Using MACE-MPA-0 in MACE, the biaxial strain in the (001) plane was adjusted from run to run to bring the density of WB (I4_1/amd) to 15.52 g/cm³, within 0.03 g/cm³. The available settings are limited to -3, -2, -1 and 0 %.

Run 1 is at 0 % and gives 15.44 g/cm³. It is known that stretching a crystal usually lowers its density. As the value at this point was too low, −2 % was chosen next and returned 15.68 g/cm³. The last two runs, joined by a straight line, point to about −0.7 %. Taking the nearest available setting, −1 %, gives 15.58 g/cm³. No setting meets the target. The results for the neighbouring settings −1 % and 0 % lie either side of 15.52 g/cm³, but neither falls within the tolerance. The closer of the two is −1 %, at 15.58 g/cm³, and a straight line between them reaches 15.52 g/cm³ at about −0.6 %.